We look for a crystal with an ionisation energy of 5.049 eV, give or take 0.060 eV, among 11 films that contain silver. The ionisation energy is computed for one candidate after another, with r2SCAN in the unnamed plane-wave code.

Below is the mean nearest-neighbour distance of each candidate, as found in earlier calculations.

| candidate | crystal structure | film | mean nearest-neighbour distance (Å) |
|---|---|---|---|
| Li5Zn7Ag2P7(110) | – | 14 Å, Ag at the surface | 2.454 |
| TaAgS3(110) | Cmcm | 13.0 Å | 2.447 |
| Ag2SO3(001) | P2_1/c | 9.4 Å | 1.761 |
| BaAgBi(11-20) | P6_3/mmc | 7.4 Å | 3.025 |
| MgAg2GeTe4(100) | I-42m | 12.7 Å | 2.647 |
| CuAgI2(11-20) | P3m1 | 10.8 Å | 2.624 |
| CoAgO2(11-20) | R-3m | 7.1 Å | 1.912 |
| Ag2SnTe2Se(010) | Cmc2_1 | 20.1 Å | 2.679 |
| InAgSe2(110) | I-42d | 6.6 Å | 2.557 |
| AgIO4(001) | I4_1/a | 11.7 Å | 1.904 |
| Ag2SnSeS2(100) | Cmc2_1 | 18.3 Å | 2.445 |

Earlier results for films that contain silver show that those with a larger mean nearest-neighbour distance mostly have a lower ionisation energy, which helps choose where to look next. We start with Ag2SO3(001), which gives an ionisation energy of 6.213 eV. The value lies above the target, and Ag2SnSeS2(100), whose mean nearest-neighbour distance of 2.445 Å is larger, is tried next. The result is 5.484 eV. The result is too high, so the next mean nearest-neighbour distance should be larger. CuAgI2(11-20) has 2.624 Å. It gives 5.226 eV. The linear estimate from the last two results is a mean nearest-neighbour distance of about 2.747 Å. We take Ag2SnTe2Se(010), at 2.679 Å the nearest one left, and get 5.079 eV. With that, the crystal we were after is found, after four runs.